Among 13 films that contain rubidium, we search for one whose ionisation energy equals 5.263 eV to within 0.070 eV. Each candidate is calculated in turn with PBEsol in the unnamed code. Each candidate's band gap is known from earlier calculations. These values are shown below.

```
candidate               crystal structure                    film  band gap (eV)
RbBrO3(11-20)                         R3m                   9.2 Å            4.2
RbCd4As3(11-20)                      R-3m                   4.5 Å            1.0
RbPb2AsBr2(11-20)                   P-6m2                   4.3 Å            1.4
Rb2SiI5Br(100)                       I4mm                   3.9 Å            1.0
RbSrCO3F(11-20)                     P-6m2                  13.2 Å            3.7
CsRbO2(100)                          Imm2                   4.2 Å            1.1
Cs3RbI2Br2(10-10)                    R-3m                   6.0 Å            3.1
Cs3Rb3IBr2Cl3(100)                   Cmm2                   8.7 Å            3.7
Rb3Sr3Se2C3O7F3(11-20)                  –  8 Å, Se at the surface            2.8
RbGaSbH(11-20)                       P3m1                   8.7 Å            1.4
RbTlTe(010)                          Pnma                  10.2 Å            1.3
Rb3Sr3C3S2O7F3(11-20)                   –   8 Å, S at the surface            3.1
Cs5RbCl6(10-10)                     P-3m1                   4.2 Å            3.7
```

The choice of candidates is guided by earlier results for films that contain rubidium, in which a larger band gap usually came with a higher ionisation energy.

The search starts with RbTlTe(010), whose ionisation energy is found to be 3.802 eV. As the value is too low, the next candidate should have a larger band gap. For Rb3Sr3Se2C3O7F3(11-20), with 2.8 eV, the calculation gives 5.025 eV. Since the value is too low, we move to a crystal with a larger band gap, namely Rb3Sr3C3S2O7F3(11-20) at 3.1 eV. Its result is 5.236 eV. This crystal is therefore the one being looked for, and the search stops.